# Searching crystals that contain vanadium for a crystal with a chosen Debye temperature

This search aims to find which of 16 crystals that contain vanadium reaches a Debye temperature of 856.5 K, to within 20.0 K. The calculations use PET-MAD-S 1.6 in UPET 0.3.1, one crystal after another. The following table gives the known mean atomic mass for every candidate.

| candidate | structure | mean atomic mass (u) |
|---|---|---|
| Zr4VC5 | R-3m | 47.6 |
| NbVSiC | R3m | 46.0 |
| VZn6Mo | P4/mmm | 67.4 |
| V4C | Pm-3m | 43.2 |
| VMo3N4 | P2/m | 49.4 |
| TiV2C3 | Immm | 31.0 |
| HfTi2VSi4Ge4 | C222 | 60.7 |
| Ti3VSi4 | Pm | 38.4 |
| Ti3V2N5 | Immm | 31.6 |
| TaV2Si3C6 | P3m1 | 36.6 |
| TiVSi2 | Cmmm | 38.7 |
| Ta2VC3 | Immm | 74.8 |
| HfVSi2 | Pmmm | 71.4 |
| TaVCN | Cm | 64.5 |
| Nb2V2CN3 | Cmmm | 42.7 |
| V3Pd2 | I4/mmm | 73.1 |

The choice is guided by a trend seen in earlier results for crystals that contain vanadium: those with a higher mean atomic mass mostly have a lower Debye temperature.

1. The search starts with Zr4VC5, which gives 708.9 K.
2. Since the value is below the target, the search moves to a crystal with a lower mean atomic mass, namely Ti3V2N5 (31.6 u), which gives 760.0 K.
3. That is too low, so the next candidate should have a lower mean atomic mass: TiV2C3, with 31.0 u. It gives 857.6 K.

That is within the tolerance, so this crystal is the one the search was looking for, found after three runs.